### Candidates for a given refractive index at 589 nm among crystals that contain sulfur

Among 10 crystals that contain sulfur, a crystal with a refractive index at 589 nm of 2.2, within 0.1, is sought. Candidates are calculated one after the other with r2SCAN in VASP.

Earlier calculations provide the band gap of every candidate, as shown below.

| candidate | band gap (eV) |
|---|---|
| CuInS2 (P-4m2) | 0.35 |
| ZnS (P6_3mc) | 2.76 |
| ZnCu2GeS4 (I-42m) | 0.79 |
| Mg3ZnSe2S2 (Cmm2) | 3.01 |
| HgS (rock salt) | 0.00 |
| AlCuS2 (I-42d) | 2.30 |
| Mg5HgSe2S4 (P3m1) | 1.65 |
| Mg2Zn3TeS4 (R3m) | 0.69 |
| Cu2ZnSnS4 (Ama2) | 0.00 |
| Ba3As2S8 (P-3m1) | 1.58 |

In choosing candidates, use is made of earlier results for crystals that contain sulfur, in which a lower refractive index at 589 nm was mostly found where the band gap was larger. A first calculation was made for Mg2Zn3TeS4, giving 2.5. Since the result was too high, Ba3As2S8 was chosen next for its larger band gap of 1.58 eV. A value of 2.6 was obtained. With Ba3As2S8, the result moved in the wrong direction, contrary to the rule of thumb. The band gap alone is evidently not decisive, and the search was carried on. Since the result was too high, ZnS was chosen next for its larger band gap of 2.76 eV. A value of 2.5 was obtained. That is too high, so the next candidate should have a larger band gap: Mg3ZnSe2S2, with a band gap of 3.01 eV. It gives 2.3. With this result, the crystal sought is identified, and the search is stopped.